Calculations with PBE in the unnamed plane-wave code are used to find the biaxial strain in the plane normal to [111] at which the minimum direct gap of Mg2Ge (antifluorite) comes to 0.66 eV, within 0.02 eV. Only the settings -1.67, -1.25, -0.83, -0.42, 0, +0.42, +0.83, +1.25, +1.67 and +2.08 % are available for the runs.

A first run was made at +0.42 %, giving 0.89 eV. The result is too high. Since one run does not show which way to go, a second run was made at +1.25 %, giving 0.77 eV. Drawing a straight line through the last two results gives about +2.01 % for the target. At +2.08 %, the nearest setting available, 0.66 eV was found. The value is accepted, since it falls within the tolerance of the target. The search ends after three runs.